# Matching a required minimum direct gap within a set of crystals of space group I-4m2

Let us find, among 8 crystals of space group I-4m2, one whose minimum direct gap is 1.76 eV within 0.20 eV. We calculate the candidates one by one with HSE06 in the unnamed plane-wave code.

For each candidate, the volume per atom is known from earlier calculations and is shown in the table.

```json
[
  {"candidate": "Al2CuAsSe2", "volume per atom (Å³)": 22.26},
  {"candidate": "SiGeSn2O8", "volume per atom (Å³)": 10.94},
  {"candidate": "Cd3Hg2SeS4", "volume per atom (Å³)": 26.35},
  {"candidate": "Mg2Cd3Se5", "volume per atom (Å³)": 27.91},
  {"candidate": "LuScTa2O8", "volume per atom (Å³)": 13.61},
  {"candidate": "Ga3SbAs2", "volume per atom (Å³)": 24.87},
  {"candidate": "Zn3Hg2SeS4", "volume per atom (Å³)": 22.80},
  {"candidate": "LuScNb2O8", "volume per atom (Å³)": 13.51}
]
```

This trend holds for crystals of space group I-4m2 in earlier results: a larger volume per atom mostly comes with a smaller minimum direct gap. It helps us decide which candidate to try. First up is Zn3Hg2SeS4, with a result of 1.25 eV. This is too low, so a crystal with a smaller volume per atom is chosen next: Al2CuAsSe2, with a volume per atom of 22.26 Å³. It gives 1.83 eV. This crystal fits the target, and the search is done.